The goal is to find, among 9 crystals of space group I-42m, one with a minimum direct gap of 0.7 eV to within 0.1 eV. We compute the minimum direct gap candidate by candidate, using AM05 in VASP.

So we start from what earlier calculations give for the mean nearest-neighbour distance of each candidate:

```json
[
  {"candidate": "Zn2AlCuS4", "mean nearest-neighbour distance (Å)": 2.286},
  {"candidate": "Zn2InCuS4", "mean nearest-neighbour distance (Å)": 2.321},
  {"candidate": "ZnCu2SiTe4", "mean nearest-neighbour distance (Å)": 2.555},
  {"candidate": "LuYAl2O6", "mean nearest-neighbour distance (Å)": 1.949},
  {"candidate": "Zn2GaCuTe4", "mean nearest-neighbour distance (Å)": 2.588},
  {"candidate": "LuScAl2O6", "mean nearest-neighbour distance (Å)": 1.923},
  {"candidate": "Zn2GaCuS4", "mean nearest-neighbour distance (Å)": 2.295},
  {"candidate": "Mg2AlCuSe4", "mean nearest-neighbour distance (Å)": 2.453},
  {"candidate": "LaLuAl2O6", "mean nearest-neighbour distance (Å)": 1.983}
]
```

Here is what guides the choice: among crystals of space group I-42m, a larger mean nearest-neighbour distance mostly goes with a smaller minimum direct gap, going by earlier results.

Starting with LaLuAl2O6, we get a minimum direct gap of 3.9 eV.

The value is too high. A crystal with a larger mean nearest-neighbour distance is taken next, Zn2GaCuTe4 (2.588 Å), and gives 0.7 eV.

That matches 0.7 eV, so the search ends here after two runs.